At which biaxial strain in its plane does the band gap of SnSe (single layer) reach 1.591 eV, within 0.010 eV? This is answered by calculations with GLLB-SC in GPAW. Lattice and atomic positions were taken from an earlier relaxation carried out with PBE. Within this protocol, a run can be made at each of -0.75, 0, +0.75 and +1.5 %, and at no setting outside this list.

A first calculation at 0 % returns 1.511 eV.

A second run at +1.5 % is needed, as the value is too low and one point alone cannot show which way to go. It yields 1.665 eV.

Assuming a straight-line dependence through the last two runs, the target would be met at about +0.78 %. At +0.75 %, the nearest available setting, the result is 1.590 eV.

The result lies close enough to the target of 1.591 eV, and the search stops after three runs.